Among 12 films that contain indium, one is sought whose ionisation energy is 5.381 eV, within 0.080 eV. Each candidate is calculated in turn, using LDA in Quantum ESPRESSO 7.5.

Below, the mean nearest-neighbour distance of each candidate is given. All values stem from earlier calculations.

```
candidate            crystal structure                    film  mean nearest-neighbour distance (Å)
Sc3AlInN5(110)                    I4mm                   8.8 Å                                2.096
GaInN2(11-20)                        –  8 Å, In at the surface                                1.938
In2Si2O7(110)                     C2/m                  15.4 Å                                1.709
GaInAsN(11-20)                     R3m                   3.7 Å                                2.023
InP(110)                   zinc blende                   8.2 Å                                2.500
In2O3(0001)                       R-3c                   4.8 Å                                2.006
InN(11-20)                    wurtzite                   7.0 Å                                2.073
GaInO3(10-10)                 P6_3/mmc                  11.4 Å                                1.952
Al2Ga5In3N10(11-20)                  –  8 Å, Al at the surface                                1.898
Sc2AlIn3N6(010)                   C2/m                   9.5 Å                                2.090
Al3In2As3P2(11-20)                 R3m                   6.1 Å                                2.424
Sc2InN3(11-20)                    P3m1                   5.2 Å                                2.018
```

Earlier results for films that contain indium show that those with a larger mean nearest-neighbour distance mostly have a lower ionisation energy. This guides the choice. The first candidate is Al3In2As3P2(11-20). Its ionisation energy comes out as 5.473 eV. This is too high. So the next candidate should have a larger mean nearest-neighbour distance. It is InP(110), with a mean nearest-neighbour distance of 2.500 Å. It gives 5.373 eV. This is the crystal that was looked for. The search ends here.